Which of 14 crystals of two elements has a maximum zone-centre phonon frequency without LO shift of 473 cm⁻¹, within 10 cm⁻¹? To answer this, we run PW91 calculations in GPAW, one candidate at a time.

From earlier calculations, I already know the volume per atom of every candidate:

```
candidate  structure  volume per atom (Å³)
CdSe        wurtzite                29.474
ZnS         wurtzite                20.108
BaF2        fluorite                20.379
LaTe       rock salt                34.006
CoF2          rutile                11.954
AlPt       CsCl type                14.810
CaF2        fluorite                13.862
InC         P6_3/mmc                16.510
CeTe       rock salt                32.146
CoPt       CsCl type                13.750
BiTe       rock salt                34.153
ZrC        rock salt                12.989
GaP         wurtzite                21.237
CoSi2       fluorite                12.926
```

To choose the next candidate, I rely on earlier results for crystals of two elements: those with a larger volume per atom mostly have a lower maximum zone-centre phonon frequency without LO shift.

Our first calculation treats CoSi2 and gives a maximum zone-centre phonon frequency without LO shift of 327 cm⁻¹. Because the result is too low, we move to a smaller volume per atom and choose CoF2 (11.954 Å³). Its result is 465 cm⁻¹. That is close enough to 473 cm⁻¹, and the search ends with this crystal.